Crystals of space group R-3m: identification of a crystal with a target maximum zone-centre phonon frequency without LO shift

Among 13 crystals of space group R-3m, one with a maximum zone-centre phonon frequency without LO shift of 153.7 cm⁻¹ (tolerance 20.0 cm⁻¹) is sought. Each candidate is calculated in turn at the WC level in SIESTA 5.4.2. Values of bulk modulus for each candidate, from earlier calculations, are listed below.

```
candidate  bulk modulus (GPa)
KPb3                       23
Al2NiAg                   129
In2BrCl                    24
TiCuO2                    170
ZnPbS2                     85
ZnSnS2                     79
Sr2AsBr                    33
Sn2SeO3                    75
Tl2BrCl                    24
Pb2SO                      81
Hg2SeS                     88
CoCu                      203
Na4HgAs2                   23
```

The selection uses a trend from earlier results for crystals of space group R-3m: where the bulk modulus is higher, the maximum zone-centre phonon frequency without LO shift is mostly higher.

First run: Hg2SeS, with a maximum zone-centre phonon frequency without LO shift of 214.5 cm⁻¹. The result exceeds the target. The next candidate has a lower bulk modulus: Sn2SeO3 (75 GPa), which gives 524.7 cm⁻¹. With Sn2SeO3 the deviation increased, against the expected trend. The bulk modulus alone does not account for the result, so further runs follow. Since the value is above the target, KPb3 is chosen next for its lower bulk modulus of 23 GPa. It yields 140.6 cm⁻¹. With 140.6 cm⁻¹, KPb3 meets the target. No further candidates are calculated.